Goal: find the pressure at which ZnGeO3 (R-3) has a volume per atom of 9.73 Å³, give or take 0.01 Å³. Method: rigid-ion Morse in LAMMPS. Calculations were possible at 0, 1.5, 3 and 4.5 GPa, and at no other settings.

First run at 1.5 GPa: 9.65 Å³. The value so far is too low. Since pressure lowers the volume per atom, the next run goes to 0 GPa, which gives 9.73 Å³. That is within the tolerance, so the search stops here.